The task is to find, among 13 crystals that contain gallium, a crystal whose shear modulus is 73 GPa within 2 GPa. I run PBEsol in VASP for one candidate after another. From earlier calculations I already know the mean nearest-neighbour distance of every candidate:

```
candidate,mean nearest-neighbour distance (Å)
GaInSe2 (Pmn2_1),2.52
Ga4SbAs3 (P6_3mc),2.48
YGa3N4 (P-43m),2.01
GaInSb2 (R3m),2.69
Ga2TeSe2 (I4_1md),2.45
AlGaIn2P4 (P3m1),2.41
Ga4InSb4P (I-4),2.53
Al5GaP2N4 (P31m),1.97
Al2GaIn2Sb5 (R3m),2.69
AlGaPN (Pmn2_1),2.02
ScGa2BiO6 (R3),2.00
GaNi (CsCl type),2.49
Al2GaP2N (I-4m2),2.16
```

To pick candidates, I rely on what earlier results show for crystals that contain gallium: those with a larger mean nearest-neighbour distance mostly have a lower shear modulus.

1. Starting with YGa3N4, I find 56 GPa.
2. Too low. The next candidate should have a smaller mean nearest-neighbour distance, so I pick Al5GaP2N4 (1.97 Å), which gives 74 GPa.

This is the crystal I was after, which ends the search.